The volume per atom of CoAuSe4 (P2_1/c) is to be brought to 19.467 Å³, within 0.050 Å³. The required biaxial strain in the (001) plane is found by runs with PBE, done in VASP. The runs are limited to -2, -1, 0, +1 and +2 %.

First, 0 % is tried. It gives 19.683 Å³. The present value is too high. The side to search is set by a known relation: stretching a crystal usually gives it more volume. Accordingly -2 % is used. It yields 19.255 Å³. A straight line through the last two runs reaches the target at about -1.0 %. The nearest available setting is -1 %. It gives 19.458 Å³. The result is close enough to 19.467 Å³, and the search is complete.